## The minimum direct gap of crystals of three elements and how to select by it

Which of 14 crystals of three elements has a minimum direct gap of 1.04 eV, to within 0.20 eV? We calculate the minimum direct gap for one candidate at a time, using revPBE in GPAW 26.7.0. The crystal structures used here had been relaxed beforehand with another method, PBEsol. For each candidate we already know the mean atomic mass, as shown in the following table.

```
candidate	mean atomic mass (u)
SrZrO3 (P4mm)	45.4
Mg3Hf2O7 (Cmc2_1)	45.2
Si3GeSn2 (Imm2)	65.7
MgZn2O3 (Imm2)	33.8
Na2CO3 (C2/m)	17.7
PbZrO3 (P4mm)	69.3
ScInN2 (P4/mmm)	46.9
Sr2TiO4 (I4/mmm)	41.0
In7As3P4 (Cm)	82.3
Pb3SeS2 (P-3m1)	127.4
CsBrF6 (R-3)	40.9
Ga5InP6 (Cm)	54.1
ZnSnSe2 (P3m1)	85.5
MgZn2S3 (P3m1)	41.9
```

Earlier results for crystals of three elements show that mean atomic mass and minimum direct gap mostly move in opposite directions, so that a higher mean atomic mass tends to go with a smaller value of minimum direct gap. We use this to guide the choice among the candidates.

For Si3GeSn2, our first candidate, the result is 0.25 eV. That falls short, so we pick a candidate with a lower mean atomic mass, namely ScInN2 (46.9 u), which yields 0.91 eV. We have therefore found the crystal we were looking for, after two runs in total.